This brief searches 13 crystals that contain cadmium for one whose formation energy is −0.849 eV/atom, to within 0.040 eV/atom. Each candidate is calculated in turn with PW91, using SIESTA 5.4.2.

The known values of the mean atomic mass for all candidates are as follows.

| candidate | structure | mean atomic mass (u) |
|---|---|---|
| HgCdTe2 | R3m | 142.1 |
| Cd4HgTe5 | R3m | 128.8 |
| CdHgS2 | Pmn2_1 | 94.3 |
| CdHg3Te3Se | P4/mmm | 147.0 |
| Cd4HgS5 | R3m | 81.1 |
| Cd2Au3 | C2/m | 163.1 |
| CdCuAg | Imma | 94.6 |
| Zn3Cd2TeS4 | R3m | 67.7 |
| CdHgTeS | P3m1 | 118.2 |
| Mg3CdO4 | P3m1 | 31.2 |
| MgCd4SeS4 | R3m | 68.1 |
| Cd4HgSe5 | R3m | 104.5 |
| Mg3Cd2TeS4 | R3m | 55.4 |

For crystals that contain cadmium, earlier results suggest that the mean atomic mass and the formation energy tend to rise together. Candidates with a higher mean atomic mass are therefore expected to have a higher formation energy.

The search begins with CdHgTeS. Its formation energy is −0.361 eV/atom. Since the value is too high, we turn to Cd4HgS5, with a lower mean atomic mass of 81.1 u. The result is −0.629 eV/atom. A linear estimate from the last two results places the target near a mean atomic mass of 50.6 u. The closest remaining candidate is Mg3Cd2TeS4 (55.4 u), which yields −1.065 eV/atom. Next comes MgCd4SeS4, whose mean atomic mass of 68.1 u is closest to the linear estimate of 68.1 u. Its result is −0.847 eV/atom. This crystal meets the target within the tolerance, which ends the search after four runs.